**Tuning the density of ZrHf2Ti2N5 (Cm) by biaxial strain in the (010) plane**

For ZrHf2Ti2N5 (Cm), the question is which biaxial strain in the (010) plane gives a density of 9.08 g/cm³ within 0.03 g/cm³. Each run is a PET-OMat-S calculation in UPET. The entries for this crystal cover -2.4, -1.2, 0, +1.2 and +2.4 % and no other settings.

A first calculation at 0 % yields 9.23 g/cm³.

So far the value is too high. It is known that stretching a crystal usually lowers its density. Accordingly +2.4 % is tried next and yields 8.91 g/cm³.

The last two results, joined by a straight line, point to about +1.1 %. At +1.2 %, the nearest setting, the result is 9.07 g/cm³.

This meets the target: at +1.2 % the result is 9.07 g/cm³, after three runs.

All runs described above are listed below in the order in which they were made.

```json
[
  {"strain (%)": 0, "density (g/cm³)": 9.23},
  {"strain (%)": 2.4, "density (g/cm³)": 8.91},
  {"strain (%)": 1.2, "density (g/cm³)": 9.07}
]
```